At which biaxial strain in the (001) plane does the density of states near the Fermi level of CrSi (P2_13) attain 1.148 states/eV per atom, within a tolerance of 0.005 states/eV per atom? This question is addressed by PBEsol calculations in GPAW 26.7.0. Calculations could be carried out only at 0, +1, +2 and +3 %.

The first run, at 0 %, gives 1.054 states/eV per atom. A result that is too low at the outermost setting leaves only one direction open. The subsequent run therefore used +2 %, for which the value was 1.107 states/eV per atom. From a linear estimate through the last two points, the target is expected near +3.5 %. We therefore run at +3 %, the closest available setting, and obtain 1.147 states/eV per atom. This falls within the tolerance, and the search is accordingly concluded.